The question is at which biaxial strain in the (11-20) plane the density of GeTe (R3m) reaches 6.16 g/cm³, within 0.01 g/cm³. We answer it with r2SCAN calculations in GPAW 26.7.0. Only the settings -1.6, -0.8, 0, +0.8 and +1.6 % can be used here, so any value in between has to be judged from these runs.

A first calculation at 0 % returns 6.01 g/cm³. At this point the result is too low. It is known that stretching a crystal usually lowers its density. Following that, the next run uses -1.6 %, and the value there is 6.16 g/cm³. That result is close enough to the target, and the search ends.